Screening crystals of four elements by band gap

We looked for a crystal among 10 crystals of four elements whose band gap is 5.136 eV, within 0.080 eV, calculating one candidate at a time using PBEsol0 in VASP 6.6.1. The crystal structures were relaxed beforehand with PBEsol, a different method from the one used for the values here.

For each candidate the mean atomic mass is already known. It is listed here.

| candidate | structure | mean atomic mass (u) |
|---|---|---|
| NaLiTa2O6 | R32 | 48.78 |
| MgCuHBr2 | P2/m | 49.73 |
| ZrHfSi2O8 | I-4m2 | 37.82 |
| ScGaIn2N4 | P-42m | 50.04 |
| Mg3ZnSe2S2 | Fmm2 | 45.04 |
| MgZnSeS | P3m1 | 50.18 |
| Ba2TiSnO6 | P4/mmm | 53.72 |
| YAlIn2N4 | R3m | 50.19 |
| Sc2GaIn3N6 | C2/m | 49.01 |
| Ba3ZrTi2O9 | P4/mmm | 49.53 |

For crystals of four elements, previous calculations suggest a simple rule: where the mean atomic mass is higher, the band gap is mostly smaller. The next candidate is picked accordingly.

A first calculation for Ba2TiSnO6 yields a band gap of 3.955 eV. Since the value is too low, the next candidate should have a lower mean atomic mass. That is MgCuHBr2, at 49.73 u, and it yields 3.819 eV. With MgCuHBr2 the value went the wrong way, contrary to the rule of thumb. Clearly the mean atomic mass does not decide everything, and the search goes on. Since the value is too low, the next candidate should have a lower mean atomic mass. That is NaLiTa2O6, at 48.78 u, and it yields 5.133 eV. This crystal meets the target of 5.136 eV and is the one we wanted. The search took three runs.